Searching crystals that contain lead for a crystal with a wanted volume per atom

Among 9 crystals that contain lead, we look for a volume per atom of 20.92 Å³, allowing 0.70 Å³. Candidates are calculated one after another with r2SCAN in VASP. For all candidates, the mean atomic mass is known in advance:

```
candidate   structure  mean atomic mass (u)
Ba2NbPbO6      P4/mmm                    67
BaPbSO6         F-43m                    53
ZnPbTe2          R-3m                   132
SnPb3O          Pm-3m                   151
CdPb3Te3Se       Pmmm                   149
ZnPbS2         I4/mcm                    84
GePb6C5          P31m                   115
Sn3PbTe4        Pm-3m                   134
Pb5Te4Se       I4/mmm                   163
```

In earlier results for crystals that contain lead, candidates with a higher mean atomic mass were mostly those with a larger volume per atom. This informs which one we try next.

Our first calculation, for SnPb3O, yields 25.73 Å³. The result is above the target. Next is ZnPbTe2, with a lower mean atomic mass of 132 u, giving 28.79 Å³. The result for ZnPbTe2 breaks the rule of thumb, a reminder that the mean atomic mass is not the only factor. The search continues. To bring the value down, the search moves to a lower mean atomic mass and takes Ba2NbPbO6 (67 u), which gives 15.70 Å³. By a linear estimate the target lies at a mean atomic mass of about 93 u. ZnPbS2 (84 u) is the nearest candidate left and gives 21.02 Å³. This is the crystal we were after, which completes the search.